Here the strain along [001] under uniaxial stress is varied until the volume per atom of GeSnSe2S2 (Pm) comes to 22.56 Å³, allowing 0.01 Å³ either way. Each run is a PBE+D3(BJ) calculation in the unnamed code. The set of settings is fixed at 0, +0.8, +1.6 and +2.4 %, and runs outside that set are not possible.

A first run at 0 % comes out at 22.42 Å³. So far the result is too low, and because stretching a crystal usually gives it more volume, the search moves to +1.6 %. That run gives 22.56 Å³. That is within tolerance of the target, so the search stops here.